**Finding the biaxial strain in the (11-20) plane that gives SiGe (P6_3mc) a chosen volume per atom**

Which biaxial strain in the (11-20) plane gives SiGe (P6_3mc) a volume per atom of 20.64 Å³, within 0.09 Å³? We answer this with Tersoff calculations in LAMMPS. Here the calculation accepts only a few settings, namely -4.5, -3, -1.5 and 0 %.

A first calculation at -4.5 % gives 19.95 Å³.
The value so far is too low. Since stretching a crystal usually gives it more volume, we move to -1.5 %, which gives 20.82 Å³.
The target lies between the results at -4.5 % and -1.5 %, so we run next at -3 %, between the two. It gives 20.37 Å³.
Settings -3 % and -1.5 % are neighbours, and their results bracket 20.64 Å³. Neither result is close enough. We report -1.5 % as the closest, at 20.82 Å³, and a linear interpolation puts the target near -2.1 %.